Which of 12 crystals that contain tin has a maximum zone-centre phonon frequency without LO shift of 725.4 cm⁻¹, within 30.0 cm⁻¹? To answer this, PBEsol calculations in the unnamed code were run for one candidate at a time.

Earlier calculations had already given the mean nearest-neighbour distance for every candidate. These values are shown in the table.

```
candidate         mean nearest-neighbour distance (Å)
LaTaSn2O6 (Pmm2)                                 2.04
Cu2Sn3 (P-3m1)                                   2.68
TiSnPb2O6 (Pmm2)                                 2.05
Ag2AuSn (P-6m2)                                  2.88
AuPd2Sn (P3m1)                                   2.72
Ge3SnO8 (Immm)                                   1.90
InAg2Sn (P4/mmm)                                 3.05
Si3SnO8 (Cmmm)                                   1.81
NiAuSn (I4/mmm)                                  2.66
Ba2TiSnO6 (P4mm)                                 2.13
CuAuSn8 (C222)                                   2.77
Zr3SnO8 (Immm)                                   2.08
```

Earlier results for crystals that contain tin showed that those with a larger mean nearest-neighbour distance mostly had a lower maximum zone-centre phonon frequency without LO shift. This trend guided the choice of candidates.

Candidate 1, LaTaSn2O6, gave a maximum zone-centre phonon frequency without LO shift of 859.5 cm⁻¹. The result lay above the target. The next candidate, Ba2TiSnO6, had a larger mean nearest-neighbour distance (2.13 Å) and gave 730.1 cm⁻¹. This crystal met the target, so the search stopped here.